# The volume per atom of SrCaTi2O6 (P4/mmm) as a function of pressure

For SrCaTi2O6 (P4/mmm), the volume per atom depends on the pressure. We look for the setting that gives 11.431 Å³, within 0.020 Å³, using rigid-ion Morse in LAMMPS. The choice is restricted. Runs are possible at 0, 2.5, 5 and 7.5 GPa, and not at values in between.

A first calculation at 0 GPa gives 11.733 Å³. Here the result is too high. Since pressure lowers the volume per atom, we can tell where to look rather than guess. The next run uses 2.5 GPa, and it yields 11.570 Å³. A straight line through the last two runs reaches the target at about 4.6 GPa. The nearest available setting is 5 GPa, which gives 11.420 Å³. The result lies within the tolerance, so no further runs are needed.

The table below lists every run described above, in the order in which it was made.

| pressure (GPa) | volume per atom (Å³) |
|---|---|
| 0 | 11.733 |
| 2.5 | 11.570 |
| 5 | 11.420 |